We sought, among 14 films that contain oxygen, one with an ionisation energy of 4.28 eV, within 0.10 eV. The ionisation energy was calculated for one candidate at a time, using PBEsol in Quantum ESPRESSO.

Values of the mean nearest-neighbour distance from earlier calculations are available for all candidates and are collected in the table below.

\begin{tabular}{lrrr}
\hline
candidate & crystal structure & film & mean nearest-neighbour distance (Å) \\
\hline
Sr4Sb2O(100) & I4/mmm & 4.9 Å & 2.7773 \\
TiSiO4(100) & Pmn2\_1 & 8.4 Å & 1.7312 \\
Li2SiO3(110) & Cmc2\_1 & 4.7 Å & 1.6893 \\
ZnGeO3(11-20) & R3c & 7.5 Å & 1.8403 \\
HfO2(100) & P4\_2/nmc & 5.3 Å & 2.0767 \\
ScAuO2(10-10) & P6\_3/mmc & 11.2 Å & 2.0268 \\
BaZnO2(10-10) & P3\_121 & 11.9 Å & 2.0682 \\
LaScO3(10-10) & P6\_3/mmc & 12.9 Å & 2.1040 \\
La3YO6(010) & Cm & 7.7 Å & 2.2504 \\
ZrGeO4(001) & I4\_1/a & 13.2 Å & 1.8362 \\
ZrO2(100) & P4\_2/nmc & 7.2 Å & 2.0084 \\
NaSbO3(11-20) & R-3 & 8.0 Å & 2.0236 \\
Al2Ga2GeO8(001) & C2/m & 15.2 Å & 1.8265 \\
YVO4(100) & I4\_1/amd & 7.1 Å & 1.7885 \\
\hline
\end{tabular}

Among films that contain oxygen, a larger mean nearest-neighbour distance has mostly gone with a lower ionisation energy in earlier results. The search was guided by this relation. With HfO2(100) as the first candidate, the ionisation energy is 4.62 eV. Next, LaScO3(10-10) was chosen for its larger mean nearest-neighbour distance of 2.1040 Å, since the previous value was too high. It yields 5.34 eV. For LaScO3(10-10), the value departs from the target despite the rule of thumb, showing that the mean nearest-neighbour distance is not all that matters. We proceeded with the search. With the value above the target, we turned to La3YO6(010), whose mean nearest-neighbour distance is larger at 2.2504 Å, giving 4.18 eV. Accordingly, this is the crystal being sought, found after three runs.